The goal is to find which of 11 crystals that contain barium has a maximum zone-centre phonon frequency without LO shift of 456.0 cm⁻¹, within 30.0 cm⁻¹. The maximum zone-centre phonon frequency without LO shift is calculated with MACE-MPA-0 in MACE 0.3.16, one candidate at a time.

The table below lists the mean nearest-neighbour distance of each candidate. These values come from earlier calculations.

```json
[
  {"candidate": "BaB6 (Pm-3m)", "mean nearest-neighbour distance (Å)": 1.935},
  {"candidate": "BaNb6O16 (Amm2)", "mean nearest-neighbour distance (Å)": 1.994},
  {"candidate": "BaHf2PbO6 (Amm2)", "mean nearest-neighbour distance (Å)": 2.184},
  {"candidate": "BaY2FeO6 (R-3)", "mean nearest-neighbour distance (Å)": 2.133},
  {"candidate": "Ba2NbCoO6 (P4/mmm)", "mean nearest-neighbour distance (Å)": 2.172},
  {"candidate": "BaSrSn (Imm2)", "mean nearest-neighbour distance (Å)": 3.489},
  {"candidate": "BaS2 (Immm)", "mean nearest-neighbour distance (Å)": 2.494},
  {"candidate": "Ba3HfGeO7 (I4mm)", "mean nearest-neighbour distance (Å)": 2.197},
  {"candidate": "BaIn2SbP (P6_3mc)", "mean nearest-neighbour distance (Å)": 2.912},
  {"candidate": "BaTiPb2O6 (P4mm)", "mean nearest-neighbour distance (Å)": 2.151},
  {"candidate": "Ba2SrSn3O9 (P-3m1)", "mean nearest-neighbour distance (Å)": 2.247}
]
```

Earlier results for crystals that contain barium show a trend. Those with a larger mean nearest-neighbour distance mostly have a lower maximum zone-centre phonon frequency without LO shift. We use this to guide the choice.

The search begins with Ba3HfGeO7. Its maximum zone-centre phonon frequency without LO shift is 618.0 cm⁻¹. This is too high. The next choice is BaS2, which has a larger mean nearest-neighbour distance of 2.494 Å. Its result is 450.7 cm⁻¹. The target of 456.0 cm⁻¹ is met within the tolerance. The search over crystals took two runs.